A target band gap of 1.43 eV, with a tolerance of 0.01 eV, is set for SnSe2 (CdI2 type). The required shear strain between [11-20] and [1-100] is located by calculations with DD-r2SCANH in VASP. Before these calculations, the structures were relaxed with HSE06+D3. The available settings are limited to 0, +1.5, +3 and +4.5 %.

The first run, at 0 %, gives 1.59 eV.
The first run was made at one end of the available settings, and its value was too high. Only settings on one side remain, so +1.5 % was run next. It gave 1.52 eV.
A straight line through the last two runs reaches the target at about +3.4 %. The nearest available setting, +3 %, gives 1.43 eV.
The result at +3 %, 1.43 eV, is within the tolerance, so +3 % is taken as the answer.